## Finding the biaxial strain in the (001) plane that gives Mo2Se3S (Pmn2_1) the wanted mean nearest-neighbour distance

At what biaxial strain in the (001) plane does Mo2Se3S (Pmn2_1) reach a mean nearest-neighbour distance of 2.467 Å, within 0.001 Å? To find out, I run calculations with MACE-MPA-0+D3(BJ) in MACE. For reference, the settings that can be run are -2.4, -1.6, -0.8 and 0 %. Values in between cannot be computed directly.

At 0 % the result is 2.471 Å.

The value so far is too high. Since stretching a crystal usually moves its atoms apart, the next run moves to -0.8 %, which gives 2.466 Å.

The target of 2.467 Å is now met within the tolerance, so the search ends after two runs.